For CoSi2 (fluorite), the question is at which pressure the density reaches 5.014 g/cm³, within 0.008 g/cm³. Calculations with LAK in VASP answer it one run at a time. The calculations can only be carried out at a fixed set of settings, namely 0, 1.5, 3, 4.5 and 6 GPa.

A first calculation at 6 GPa yields 5.160 g/cm³. With the current result too high, physics offers a clear hint: pressure raises the density. Following that hint, the search moves to 4.5 GPa, which gives 5.124 g/cm³. Drawing a straight line through the two most recent results points to about −0.1 GPa. We take the closest setting, 0 GPa, and get 5.008 g/cm³. That result lies within the tolerance, and the search ends here, after three runs.